Which of these 9 crystals that contain bismuth has an effective hole mass of 0.80 mₑ, within 0.04 mₑ? To find out, we calculate the effective hole mass candidate by candidate, with SCAN in VASP 6.6.1. The crystal structures used here had been relaxed beforehand with PBEsol. For reference, we list the minimum direct gap of each candidate. These values come from earlier calculations.

```
candidate   structure  minimum direct gap (eV)
ScBiH6          Fm-3m                    2.168
AlFe2BiO6          R3                    1.383
VPb2BiO6         Amm2                    1.424
KTiBiO4        P4/nmm                    2.806
BiS2             C2/m                    1.471
AlBiO3            R3c                    3.291
LiSn2BiO6          R3                    3.213
NaTiSnBiO6         R3                    2.800
GaInBi2O6       P-6m2                    2.182
```

Earlier results for crystals that contain bismuth show that those with a larger minimum direct gap mostly have a larger effective hole mass. We use this to guide the choice of candidates. For NaTiSnBiO6, the first crystal we calculate, the effective hole mass is 1.54 mₑ. This is too high, so we turn to a crystal with a smaller minimum direct gap: VPb2BiO6, whose minimum direct gap is 1.424 eV. It gives 0.79 mₑ. Since this falls within the tolerance, this crystal is the answer, found after two runs.